r2SCAN calculations with the unnamed plane-wave code locate the thickness of a film with (100) faces giving ZnAlNO (Pca2_1) a minimum direct gap of 2.234 eV (tolerance 0.004 eV). The accessible settings are restricted to 5.5, 8.2, 11 and 13.7 Å.

The first run, at 13.7 Å, gives 2.223 eV.

The opening run at an extreme setting came out too low, which leaves settings on one side only. At 11 Å, the value is 2.234 eV. This meets the target of 2.234 eV within tolerance, ending the search after two runs.